## Y2ScAlN4 (C2/m): adjusting strain along [010] under uniaxial stress to reach a given volume per atom

Target: a volume per atom of 12.093 Å³ for Y2ScAlN4 (C2/m), to within 0.010 Å³, by varying the strain along [010] under uniaxial stress. Calculations were done with PBEsol in VASP. The settings open to us are limited to -1, 0, +1 and +2 %.

The first run, at 0 %, gives 12.069 Å³.

So far the result is too low, and stretching a crystal usually gives it more volume. That points to +1 %, which gives 12.123 Å³. Neither 0 % nor +1 % gets within the tolerance of the target, although 12.093 Å³ lies between their results and the two settings are neighbours. The nearer is 0 %, giving 12.069 Å³. Interpolating linearly gives about +0.4 %.